The target was an effective electron mass of 2.3 mₑ for BaTiO3 (R3m), within 0.1 mₑ, reached by varying the biaxial strain in the (0001) plane. The calculations used GLLB-SC in GPAW 26.7.0. The calculations used structures relaxed beforehand with PBEsol. Runs were possible only at -3, -1.5, 0 and +3 %.

The search started at -3 %, which gave 0.9 mₑ. Run 1, at the end of the range, fell short of the target. The search therefore continued on the one remaining side with -1.5 %, which gave 1.0 mₑ. The last step went the right way but not far enough, so the next run was at +3 %. It gave 2.3 mₑ. This was within the tolerance, and the search for 2.3 mₑ ended after three runs.